Calculations with HSE06 in VASP, performed for one candidate at a time, were used to find which of 10 crystals that contain arsenic has a minimum direct gap of 1.06 eV, within 0.07 eV. Structural relaxation had been carried out beforehand with r2SCAN. Already known for all candidates, the mean atomic mass is shown below.

| candidate | mean atomic mass (u) |
|---|---|
| AlB2AsP2 (I-4m2) | 30.91 |
| Ga2In3As3P2 (R3m) | 77.06 |
| SrZn2As2 (P-3m1) | 73.64 |
| Al5SbAs2P2 (Imm2) | 46.85 |
| CuSiAsS (R3m) | 49.65 |
| Sc4ZnAs4S (R3m) | 57.70 |
| Ga4As2PN (I-4) | 59.21 |
| Ga2AsP (P-4m2) | 61.34 |
| Ga6Sb3As2P (Cm) | 80.37 |
| In2SbAs (I-42d) | 106.58 |

In earlier results for crystals that contain arsenic, those with a higher mean atomic mass were mostly found to have a smaller minimum direct gap, and the candidates were selected accordingly.

1. The first candidate, Al5SbAs2P2, gives a minimum direct gap of 1.76 eV.
2. Being too high, the value calls for a higher mean atomic mass. For SrZn2As2, with 73.64 u, the result is 1.18 eV.
3. Assuming a linear relation between the last two points, the target corresponds to a mean atomic mass of roughly 79.18 u. Among the candidates left, Ga6Sb3As2P is closest at 80.37 u, and it yields 0.36 eV.
4. Following the linear estimate of about 74.62 u for the mean atomic mass, the next candidate was Ga2In3As3P2 (77.06 u), which yields 0.66 eV.

With the results in hand and the search rule applied, the wanted crystal is expected to have a mean atomic mass between 73.64 u and 77.06 u. Among the candidates not yet tried, none lies in that range, and the search therefore ends here. The closest value was found for SrZn2As2, namely 1.18 eV.